Question: which of 10 crystals that contain indium has a volume per atom of 11.995 Å³, within 0.700 Å³? The volume per atom is calculated for one candidate at a time with PBEsol in the unnamed code. Known values of mean atomic mass for all candidates are given in the following table.

```
candidate,structure,mean atomic mass (u)
AlIn4Sb2As3,Cm,95.45
Al2In3N5,Imm2,46.85
InNiCu,P3m1,79.02
InTlTe,Pnma,148.93
GaIn3Te4,I-42m,115.57
In3SbAsP,Imm2,95.35
YSc4InN6,Cm,38.97
Al2In2BiAs3,Pm,89.67
InFe3Co3Ir,Pmmm,81.42
Al3Ga4InSbAs7,Pm,70.05
```

For crystals that contain indium, earlier results link a higher mean atomic mass to a larger volume per atom in most cases. The choice of candidates follows that trend.

Starting with AlIn4Sb2As3 gives a volume per atom of 29.399 Å³. With the result too high, the search moves to Al2In3N5, whose mean atomic mass is 46.85 u, a lower value. It yields 13.254 Å³. The next choice follows a straight line through the last two results, which reaches the target at a mean atomic mass near 43.06 u. Nearest remaining is YSc4InN6 (38.97 u), with 11.929 Å³. Result within tolerance: YSc4InN6, with 11.929 Å³. Runs made: three runs.